## Identification of a crystal with a specified transverse speed of sound among crystals of four elements

A crystal with a transverse speed of sound of 3.718 km/s, within a tolerance of 0.060 km/s, is sought among 8 crystals of four elements. Calculations are performed one crystal at a time, with PBEsol in VASP.

Values of mean nearest-neighbour distance from earlier calculations are given for all candidates in the following table.

| candidate | mean nearest-neighbour distance (Å) |
|---|---|
| Sr4H4Br3Cl (I4mm) | 2.6937 |
| Cs2PdPt2S4 (C2/m) | 2.6239 |
| Ba2CaWO6 (Fm-3m) | 2.1706 |
| BPS3O (P1) | 1.7217 |
| Na2NbBiO6 (R3) | 2.0777 |
| Al3CoNiRu (P4mm) | 2.4939 |
| Cd2Si2SbAs3 (C2) | 2.4597 |
| Be2SiSnSb4 (I-4) | 2.4987 |

In earlier results for crystals of four elements, the mean nearest-neighbour distance and the transverse speed of sound mostly move in opposite directions: a larger mean nearest-neighbour distance goes with a lower transverse speed of sound. This trend is used in selecting the next candidate.

Starting with Sr4H4Br3Cl, a value of 2.312 km/s was obtained. Being below the target, the result points to a smaller mean nearest-neighbour distance. For Ba2CaWO6 (mean nearest-neighbour distance 2.1706 Å), the calculation gave 3.158 km/s. Joining the last two results by a straight line, the target corresponds to a mean nearest-neighbour distance of approximately 1.8243 Å. The calculation for BPS3O, the nearest remaining candidate at 1.7217 Å, gave 3.738 km/s. A suitable crystal has been found in BPS3O, with 3.738 km/s, after three runs in total.